Finding the strain along [100] under uniaxial stress that gives Mg4SiGe (P4/mmm) the wanted volume per atom

For Mg4SiGe (P4/mmm), we want the strain along [100] under uniaxial stress at which its volume per atom equals 20.665 Å³ within 0.040 Å³. Runs with r2SCAN+D3(BJ) in VASP settle this. Calculations were possible only at -3, -1.5, 0, +1.5 and +3 %.

The search begins at +3 %, with a result of 21.330 Å³. The value so far is too high. Since stretching a crystal usually gives it more volume, the next setting should lie on the side that corrects this, so we try 0 %, which gives 20.896 Å³. Drawing a straight line through the last two results, we expect the target at about -1.6 %. The nearest setting we can use is -1.5 %. It gives 20.685 Å³. With this result inside the tolerance, we can stop the search.